Which of 14 crystals that contain hafnium has a density of 8.2 g/cm³, within 0.2 g/cm³? The density is calculated with PBEsol in GPAW 26.7.0, one candidate at a time. The mean atomic mass of each candidate is already known and is listed below.

| candidate | structure | mean atomic mass (u) |
|---|---|---|
| HfFeGe | P-62m | 102.3 |
| Zr3HfRe8 | P3m1 | 161.8 |
| ZrHfPb2O6 | I4mm | 78.0 |
| HfTaC2 | P-6m2 | 95.9 |
| BaZrHfPbO6 | Pmmm | 71.0 |
| Hf4Te3S5 | Cm | 104.8 |
| Zr3HfS8 | Cmmm | 59.1 |
| ZrHf2GeO8 | Amm2 | 54.1 |
| ZrHf2In3C6 | P2/m | 72.1 |
| Hf3NbO8 | Pm-3m | 63.0 |
| HfC | NiAs type | 95.3 |
| HfGeO4 | Cmmm | 52.5 |
| BaSrHfSnO6 | I-4 | 61.8 |
| ZrHfSeO3 | Pmm2 | 66.1 |

In earlier results for crystals that contain hafnium, a higher density mostly came with a higher mean atomic mass, so the mean atomic mass serves as a guide. The search opens with ZrHfSeO3, and the result is 7.1 g/cm³. Since the value falls short, we turn to ZrHf2In3C6, with a higher mean atomic mass of 72.1 u. The result is 9.2 g/cm³. Above target. Next is BaZrHfPbO6, chosen for its lower mean atomic mass (71.0 u), and it gives 8.2 g/cm³. This crystal meets the target, so the search is done.